Matching a required minimum direct gap within crystals that contain hydrogen

This entry records a search among 10 crystals that contain hydrogen for one with a minimum direct gap of 6.46 eV, within 0.20 eV. Candidates are calculated one after another with r2SCAN+D3(BJ), using GPAW.

Previously calculated values of the mean nearest-neighbour distance are as follows for each candidate.

\begin{tabular}{lrr}
\hline
candidate & structure & mean nearest-neighbour distance (Å) \\
\hline
CdH2O2 & P-3m1 & 1.234 \\
CsH & rock salt & 3.155 \\
K2CdH2Br2 & P4/mmm & 2.577 \\
RbH & rock salt & 2.962 \\
AlHO2 & Cmc2\_1 & 1.438 \\
H2O & P4\_2nm & 0.981 \\
H2S & P4\_2nm & 1.356 \\
CsMgBiH6 & P3m1 & 1.935 \\
NaHF2 & R-3m & 1.422 \\
ScHO2 & Pnma & 1.447 \\
\hline
\end{tabular}

In earlier results for crystals that contain hydrogen, those with a larger mean nearest-neighbour distance have mostly had a smaller minimum direct gap. This trend, which holds for crystals that contain hydrogen, is used to guide the choice.

First, CsMgBiH6 is calculated: 3.41 eV. Since this lies below the target, the next candidate is H2O, with a smaller mean nearest-neighbour distance of 0.981 Å. It gives 6.53 eV. That matches the target of 6.46 eV, and the search stops after two runs.